Finding the biaxial strain in the (0001) plane that gives AlIn3O6 (R3) a chosen strain normal to the plane

The goal is a strain normal to the plane of 0.671 % for AlIn3O6 (R3), with a tolerance of 0.100 %. We vary the biaxial strain in the (0001) plane and calculate each case with PBE in VASP. Runs can only be made at -1.6, -0.8, +0.8 and +1.6 %.

We start at −1.6 %. The result is 1.414 %. Here the result is too high. Since a crystal that is stretched in a plane usually gets thinner across it, we can tell where to look rather than guess. The next run uses +0.8 %, and it yields −0.669 %. The last two runs define a straight line. It meets the target at about −0.74 %, so we take the nearest setting, −0.8 %. The result is 0.698 %. We are now within the tolerance, and the search is complete.